We look among 10 crystals of space group Fm-3m for a formation energy of -2.6492 eV/atom, within 0.1000 eV/atom. The formation energy is computed for a single candidate at a time, using r2SCAN in the unnamed code. The mean atomic mass of every candidate is already known. The table lists it.

| candidate | mean atomic mass (u) |
|---|---|
| Cs2SiF6 | 45 |
| La2AlFeO6 | 46 |
| TiPd7 | 99 |
| Sr2NbInO6 | 48 |
| La2AlBiO6 | 61 |
| Sr2ZrSnO6 | 48 |
| Sr2LiReO6 | 46 |
| CaMnF6 | 26 |
| TiMo3 | 84 |
| KScTi2O6 | 28 |

Earlier results for crystals of space group Fm-3m show a pattern. Those with a higher mean atomic mass mostly have a higher formation energy. This guides the choice of the next candidate.

First up is KScTi2O6, with a formation energy of -2.9396 eV/atom.

That is too low. So the next crystal should have a higher mean atomic mass. We pick Cs2SiF6, with 45 u. It gives -3.4323 eV/atom.

Against expectation, Cs2SiF6 moved the value away from the target. The mean atomic mass is only part of the story. We keep looking. To bring the value up, we need a higher mean atomic mass. La2AlBiO6 has 61 u and gives -2.6736 eV/atom.

This is the crystal the search was looking for.